The goal is the pressure at which Ti2SiGe (Pmmm) has a mean nearest-neighbour distance of 2.6192 Å, to within 0.0030 Å. Each run uses PBE in GPAW. Calculations can be done for 0, 5, 10 and 15 GPa and for no other setting.

We start at 0 GPa and get 2.6377 Å.
So far the result is too high. We know that pressure usually brings the atoms closer together. That points to 5 GPa, which gives 2.6178 Å.
The target is 2.6192 Å, and this result lies within the tolerance. We stop here.
Between the runs, interpolation gives about 4.65 GPa for exactly 2.6192 Å.